The aim is to find, among 12 crystals that contain copper, one with a maximum zone-centre phonon frequency without LO shift of 603 cm⁻¹ within 20 cm⁻¹. Candidates are calculated one at a time with PBE in SIESTA. From earlier calculations, the candidates have the following values of volume per atom.

\begin{tabular}{lr}
\hline
candidate & volume per atom (Å³) \\
\hline
In3CoCu (P3m1) & 19.01 \\
InCuPt (half-Heusler) & 18.29 \\
Cu6AsP (P4/mmm) & 12.65 \\
Cu2Au (cubic Laves) & 13.89 \\
AlCuRu (half-Heusler) & 16.35 \\
InCuW2O8 (P2) & 12.11 \\
NaCu3O2 (R-3m) & 15.00 \\
MgCuO2 (R-3m) & 9.84 \\
TiCu (WC type) & 14.47 \\
Mg2ZnCu3 (R-3m) & 14.84 \\
Hf2Cu (I4/mmm) & 18.65 \\
ZnCuSe2 (R3m) & 23.05 \\
\hline
\end{tabular}

The choice is guided by earlier results for crystals that contain copper: in these, a larger volume per atom mostly accompanies a lower maximum zone-centre phonon frequency without LO shift. The first candidate is InCuW2O8, whose maximum zone-centre phonon frequency without LO shift comes out as 838 cm⁻¹. Since the result is too high, NaCu3O2 is chosen next for its larger volume per atom of 15.00 Å³. The result is 612 cm⁻¹. This crystal is the one sought, and the search ends here.